This search concerns 15 crystals of space group Immm, of which one with a density within 0.3 g/cm³ of 11.0 g/cm³ is to be found. Each candidate is evaluated separately in VASP with PBEsol.

The mean atomic mass is known for all candidates, as shown in the table.

| candidate | mean atomic mass (u) |
|---|---|
| Sc3Ti2N3O4 | 28 |
| Zr2HfTiO8 | 45 |
| Zr2HfC3 | 66 |
| Mn3C4 | 30 |
| Sc2InB2N5 | 30 |
| Eu2MgO3 | 63 |
| MgAg2 | 80 |
| Ba2Hf2SiCl5 | 84 |
| Mn2CoO3 | 36 |
| Rb2VAsP | 66 |
| Hf2NbCN2 | 82 |
| Ce2HfO6 | 62 |
| NbV2SnO8 | 37 |
| Si2SnCO8 | 26 |
| NbPd2 | 102 |

Among crystals of space group Immm, a higher mean atomic mass has mostly been found together with a higher density in earlier results, and the search is guided accordingly.

Starting with Ce2HfO6, a value of 8.4 g/cm³ was obtained. To bring the value up, the next pick had a higher mean atomic mass. It was Ba2Hf2SiCl5, whose mean atomic mass was 84 u, and the result was 5.5 g/cm³. Contrary to expectation, Ba2Hf2SiCl5 gave a result further from the target, so the mean atomic mass cannot serve as the sole guide. Further candidates are considered. Being below the target, the result points to a higher mean atomic mass. For NbPd2 (mean atomic mass 102 u), the calculation gave 11.1 g/cm³. The value falls within the tolerance, so the search was stopped at this crystal.